For ZrTiMn2O6 (R3), at which biaxial strain in the (0001) plane does the volume per atom come to 11.69 Å³ within 0.02 Å³? This is settled by PBEsol calculations in Quantum ESPRESSO. The set-up allows 0, +1.2, +2.4 and +3.6 % only, so any answer has to come from one of these.

A first calculation at 0 % comes out at 11.26 Å³.

Because stretching a crystal usually gives it more volume, and the current value is too low, +2.4 % is the setting to try next. It gives 11.54 Å³.

The last two runs, joined by a straight line, point to roughly +3.7 %. Running at +3.6 %, the nearest available, gives 11.68 Å³.

That is near enough to 11.69 Å³. Search finished after three runs.